Search over biaxial strain in the (10-10) plane for NbSi2 (P6_222). Target density: 5.463 g/cm³ within 0.020 g/cm³. Each run is a PBEsol calculation in VASP. Calculations can be done for -1.5, 0, +1.5 and +3 % and for no other settings.

The first run is at −1.5 %. It gives 5.879 g/cm³. Current value: too high. Since stretching a crystal usually lowers its density, the search moves toward 0 %. The run at 0 % gives 5.741 g/cm³.

Drawing a straight line through the two latest runs points to about +3.0 %. So the next run is at +3 %, which gives 5.471 g/cm³. The value is within the tolerance. The target was 5.463 g/cm³. Runs made: three runs.